We search 8 crystals of space group Im-3m that contain cobalt for a density of 7.492 g/cm³ within 0.100 g/cm³, running MACE-MPA-0 in MACE for one candidate after another.

The mean atomic mass is available for each candidate beforehand:

```
candidate  mean atomic mass (u)
Hf4Co7Ge6                 91.90
Ta4Co7Ge6                 92.48
Mn3AlCo4                  53.44
Ga4CoIr3                 114.31
Fe5Co3                    57.00
Ti4Co7Ge6                 61.16
Ga4Co3Ir                  80.99
Zr4Co7Ge6                 71.37
```

In earlier results for crystals of space group Im-3m that contain cobalt, the density is mostly higher where the mean atomic mass is higher. The search relies on this within these crystals.

Starting with Zr4Co7Ge6, we obtain a density of 8.119 g/cm³.

Too high. The next candidate, Ti4Co7Ge6, has a lower mean atomic mass of 61.16 u and gives 7.669 g/cm³.

Joining the last two results by a straight line gives a mean atomic mass of about 57.14 u. Fe5Co3, with 57.00 u, is nearest among those left and yields 8.092 g/cm³.

This runs against the rule of thumb. The result for Fe5Co3 lies further from the target, so the mean atomic mass does not tell the whole story. Since the value is too high, we choose Mn3AlCo4, whose mean atomic mass is lower at 53.44 u. The result is 7.529 g/cm³.

The search therefore ends here, with this crystal as the one sought.